**Identification of a crystal with a specified volume per atom among crystals that contain yttrium**

The search concerns which of 8 crystals that contain yttrium has a volume per atom of 25.24 Å³ to within 0.90 Å³. Candidates are evaluated one by one using optB86b-vdW in VASP.

For every candidate, the mean atomic mass is already available and is listed below.

```
candidate  structure  mean atomic mass (u)
YMg        CsCl type                    57
YZrPt4         F-43m                   160
Y2Sc5InN8       C222                    39
Y3GaO          Pm-3m                    70
Y4Te4SeS        Imm2                    98
YN         rock salt                    51
Y2Te2Se        P-6m2                   102
LaYV2O8          I-4                    38
```

Candidates are selected on the basis that, for crystals that contain yttrium, earlier results mostly link a higher mean atomic mass with a larger volume per atom.

1. The first candidate, LaYV2O8, yields a volume per atom of 12.62 Å³.
2. The result lies below the target, and the next candidate is therefore Y4Te4SeS, whose mean atomic mass is higher at 98 u. A value of 34.31 Å³ is obtained.
3. A straight line through the last two results places the target at a mean atomic mass of about 73 u. Of the remaining candidates, Y3GaO (70 u) lies closest and gives 20.33 Å³.

The wanted crystal could not be located among the candidates examined. It is inferred from the results and the governing rule that its mean atomic mass lies between 70 u and 98 u, a range in which no untried candidate is found. Across the three runs performed, the closest value, 20.33 Å³, was computed for Y3GaO.